# Search among crystals that contain arsenic for a prescribed band gap

From a set of 8 crystals that contain arsenic, a crystal with a band gap of 2.3 eV, within 0.1 eV, is to be found by successive LDA calculations with GPAW. All calculations were carried out on structures previously relaxed with PBEsol. The mean atomic mass of each candidate, known beforehand, is listed below.

| candidate | structure | mean atomic mass (u) |
|---|---|---|
| NaSn2As2 | R-3m | 82.05 |
| Rh4SiAs | R-3m | 85.77 |
| In4SbAs3 | P-43m | 100.73 |
| Al5InAs6 | P31m | 58.27 |
| Al2In2AsP3 | Fmm2 | 56.43 |
| GaAl3As4 | P-43m | 56.29 |
| AgAsO2 | C2 | 53.70 |
| AlInAs2 | R3m | 72.91 |

For crystals that contain arsenic, it is known from earlier results that the band gap is mostly smaller where the mean atomic mass is higher. This relation is applied when candidates are chosen.

1. Calculation of the first candidate, AlInAs2, gives 0.4 eV.
2. The result lies below the target, and the next candidate is therefore GaAl3As4, whose mean atomic mass is lower at 56.29 u. A value of 1.0 eV is obtained.
3. The value falls short of the target, so a candidate with a lower mean atomic mass is chosen. For AgAsO2 (53.70 u), 2.2 eV is obtained.

This crystal is therefore the one sought, and the search was ended after three runs.